The task is to find the biaxial strain in the (001) plane at which BaMg2Pb2 (P4/nmm) has a mean nearest-neighbour distance of 3.057 Å. A deviation of 0.001 Å is allowed. Each run uses PBEsol in GPAW. The runs are limited to -0.75, 0, +0.75 and +1.5 %.

We start at 0 %. The result is 3.065 Å. The last result was too high. The next step follows from the fact that stretching a crystal usually moves its atoms apart. We therefore try −0.75 %. The run gives 3.057 Å. The result agrees with 3.057 Å within the tolerance. The search ends after two runs.